The thickness of a film with (001) faces is varied until the calculated work function of NbC (rock salt) comes within 0.02 eV of 3.39 eV. All runs use PBEsol in VASP. The setting can take only the values 4.4, 6.7, 8.9 and 11.1 Å, and no others are available for calculation.

The search begins at 8.9 Å, where the result is 3.66 eV. Since the value is too high and its dependence on the setting is not yet known, a further run is made at 11.1 Å. It gives 3.78 eV. The change moved away from the target. A run on the opposite side, at 4.4 Å, gives 3.40 eV. This satisfies the tolerance. In total the search comprised three runs.